**Solution: picking one of the crystals that contain indium with a set maximum zone-centre phonon frequency without LO shift**

The task is to find, among 11 crystals that contain indium, one with a maximum zone-centre phonon frequency without LO shift of 323.42 cm⁻¹ within 10.00 cm⁻¹. Each candidate is calculated in turn with MACE-MPA-0+D3(BJ) in MACE.

Known mean nearest-neighbour distances of the candidates, from earlier calculations, are listed below.

<table>
<tr><th>candidate</th><th>mean nearest-neighbour distance (Å)</th></tr>
<tr><td>In2BP3 (Imm2)</td><td>2.17</td></tr>
<tr><td>In2AsP (P-4m2)</td><td>2.59</td></tr>
<tr><td>LuGaIn2O6 (R3)</td><td>2.07</td></tr>
<tr><td>InCdAgSe3 (Cm)</td><td>2.61</td></tr>
<tr><td>Lu2GaInO6 (P-3m1)</td><td>2.14</td></tr>
<tr><td>AlIn2Sb3 (P3m1)</td><td>2.75</td></tr>
<tr><td>Na2InH4ClO4 (P4/nmm)</td><td>1.42</td></tr>
<tr><td>GaIn3P4 (P-43m)</td><td>2.46</td></tr>
<tr><td>LaSc4InN6 (C2/m)</td><td>2.21</td></tr>
<tr><td>In5AsP4 (I-4m2)</td><td>2.57</td></tr>
<tr><td>In3AsPN (Cm)</td><td>2.32</td></tr>
</table>

For crystals that contain indium, earlier results suggest that a larger mean nearest-neighbour distance mostly comes with a lower maximum zone-centre phonon frequency without LO shift. The candidates are picked with this in mind. The search begins with In2BP3, which gives 563.47 cm⁻¹. Since the value is too high, the search moves to a larger mean nearest-neighbour distance. The choice is LaSc4InN6 (2.21 Å), which gives 609.32 cm⁻¹. With LaSc4InN6, the result moved away from the target, which the rule of thumb did not predict. Mean nearest-neighbour distance is not everything, and the search continues. To bring the value down, In3AsPN is taken next, since its mean nearest-neighbour distance is larger (2.32 Å). The result is 479.08 cm⁻¹. From the last two results, a linear estimate points to a mean nearest-neighbour distance of about 2.45 Å. Of the remaining crystals, GaIn3P4, at 2.46 Å, is nearest. It gives 328.55 cm⁻¹. Since this result meets the target within the tolerance, this crystal is the answer.